Finding the biaxial strain in the (001) plane at which Ta3NbO10 (Cm) reaches a given in-plane stress

In this exercise we look for the biaxial strain in the (001) plane at which Ta3NbO10 (Cm) has an in-plane stress of 3.863 GPa, within 0.800 GPa. The calculations are done with r2SCAN in VASP. Only the settings -1.6, -0.8, +0.8 and +1.6 % are open to calculation, so the search proceeds over this list alone.

We begin at +1.6 % and obtain 7.985 GPa. So far the value is too high. Since more stretching needs more tensile stress, the next setting should lie on the side that corrects this, and we therefore try -0.8 %, which gives -4.055 GPa.

A linear estimate from the last two points puts the target at roughly +0.78 %, so the next run is at +0.8 %, the nearest setting we can use. It yields 4.134 GPa. The result lies within the tolerance, and the search for 3.863 GPa is complete after three runs.